The formation energy of crystals that contain titanium and the search for a specified value

The task is to identify which of 11 crystals that contain titanium has a formation energy of −1.4087 eV/atom, within 0.0400 eV/atom. The formation energy is calculated with r2SCAN+SOC in the unnamed code, one candidate at a time.

Earlier calculations provide the volume per atom for every candidate, as given in the following table.

```
candidate,structure,volume per atom (Å³)
Ti3VAl2N2,P3m1,12.656
Ti2AlRu,P3m1,15.737
TiIrRuW,P4mm,15.041
Ti3Ir,Pm-3n,15.561
Ti2Pb2P3Cl3,P-6m2,21.030
Ti2N,CdI2 type,12.344
TiAl2,I4/mmm,15.988
Ti2TaC3,Immm,10.475
TiGa2,I4/mmm,15.974
Ti2AlN,P6_3/mmc,13.064
TiMo,Cmmm,15.806
```

In earlier results for crystals that contain titanium, the crystals with a larger volume per atom mostly also have a higher formation energy. The search makes use of this.

The search begins with Ti3VAl2N2, which gives −1.1891 eV/atom.

This is too high, so a crystal with a smaller volume per atom is taken next. The choice is Ti2N, with a volume per atom of 12.344 Å³, and it gives −1.4355 eV/atom.

It is thus the crystal that was sought, and the search ends here.